At which biaxial strain in the (110) plane does the density of SrTiO3 (P4/mbm) come to 5.035 g/cm³, to within 0.010 g/cm³? This is answered here by PBEsol calculations using VASP. Only the settings -1.6, -0.8, 0, +0.8 and +1.6 % can be used for runs.

The initial run is carried out at 0 % and gives 5.153 g/cm³. So far the value is too high. It is known that stretching a crystal usually lowers its density, and the search is therefore moved to +0.8 %, where 5.095 g/cm³ results. The last two runs, joined by a straight line, put the target at roughly +1.63 %. The run is made at +1.6 %, the nearest available setting, and gives 5.037 g/cm³. The tolerance is met, and no further runs are needed. In all, three runs were made.